This search aimed to find the thickness of a film with (001) faces that brings the mean nearest-neighbour distance of TiO2 (I4_1/amd) to 1.9153 Å, within 0.0006 Å. All runs used PBEsol in Quantum ESPRESSO. The possible settings were 4.8, 9.6, 14.3 and 19.1 Å, and runs were restricted to these.

The search began at 19.1 Å. The result was 1.9283 Å. After the first run at the end of the range gave too high a value, the only settings left were on one side of it. We ran 9.6 Å next. The result was 1.9275 Å.

Still short of the target, though moving the right way. We went on to 4.8 Å, which gave 1.9153 Å. This was close enough to 1.9153 Å, which ended the search after three runs.